Problem: determine the share of Mo replaced by Re that gives Mo2SbS2 (P2_1/m) a formation energy of −0.182 eV/atom ± 0.020 eV/atom. Method: MACE-MPA-0, as run in MACE. Only the settings 0, 25, 50, 75 and 100 % can be computed.

Starting at 25 %, the calculation gives −0.451 eV/atom. With the value below the target and no trend yet known, the next run is at 75 %. It yields −0.265 eV/atom. From a linear estimate based on the last two runs, the target should be reached at roughly 97 %. The nearest available setting is 100 %, so the next run is made there. It gives −0.179 eV/atom. Since this value is within the tolerance, no further run is needed. In total, the search took three runs.